Adjusting share of Al replaced by Ga to reach a chosen lattice parameter b in Al2Ru (Fddd)

Task: find the share of Al replaced by Ga at which the lattice parameter b of Al2Ru (Fddd) reached 8.040 Å, within 0.008 Å. Calculations were run with PBEsol in VASP. We could run the calculations at 0, 25, 50, 75 and 100 %, and at no other settings.

Run 1 was made at 100 % and gave 8.140 Å.

The first run had used a setting at one end of the range, and its result was too high. Only settings on one side were left, so 75 % came next. It gave 8.089 Å.

A straight line through the last two runs reached the target at about 51 %. The nearest available setting was 50 %, which gave 8.038 Å.

The result lay within the tolerance, so the search stopped there.

The full list of runs, in order of execution, is given below.

\begin{tabular}{lr}
\hline
share replaced (\%) & b (Å) \\
\hline
100 & 8.140 \\
75 & 8.089 \\
50 & 8.038 \\
\hline
\end{tabular}